The question here is which pressure brings the change in volume per atom of Al3Ga2P5 (I-4m2) to -4.0 % within 0.2 %, and we address it with GFN1-xTB in tblite. Because the runs could be performed only at 1.5, 3, 4.5 and 6 GPa, the search for the wanted value is restricted to these settings.

The first run, at 6 GPa, gives -7.1 %. With the first run at a limit of the range and its value too low, the search could move in one direction only. It turned next to 4.5 GPa, and the result was -5.6 %. From the last two runs, a linear estimate puts the target at roughly 2.9 GPa. At 3 GPa, the closest setting available, the result is -3.9 %. The result falls within the tolerance, which ends the search after three runs.